**Searching crystals of space group Cm for a target band gap**

We seek, among 13 crystals of space group Cm, a crystal whose band gap equals 2.123 eV to within 0.080 eV. Each candidate is computed in turn with PBE in GPAW 26.7.0. All structures had previously been relaxed at the PBEsol level.

The table below lists the known mean atomic mass of every candidate.

```
candidate     mean atomic mass (u)
GaIn2As2N                       77
Al3Ga2InP6                      43
Cd6TeSe2S3                      88
Zn4Be2Te3Se3                    75
Li3AuH4O4                       24
AlBiO3                          57
Al3In3As2P4                     58
AlGa3P4                         45
AlGaInSb3                       96
Al3Ga3InN7                      36
Cs6ZnSnSe6                     104
In7AsP6                         76
In4Sb2AsP                      101
```

Among crystals of space group Cm, a higher mean atomic mass has mostly gone with a smaller band gap in earlier results. The choice of candidates follows this trend.

The calculation for Zn4Be2Te3Se3 comes first and returns 1.459 eV.

Since the value is too low, Al3In3As2P4 is tried next, having a lower mean atomic mass of 58 u. It yields 1.426 eV.

With Al3In3As2P4, the rule of thumb based on mean atomic mass fails, and the result moves away from the target. The search continues. A lower mean atomic mass is needed, and Al3Ga3InN7 (36 u) is calculated next, returning 1.855 eV.

Next is Li3AuH4O4, whose mean atomic mass of 24 u is lower. Its result is 2.120 eV.

This crystal is the one sought, and the search ends after four runs.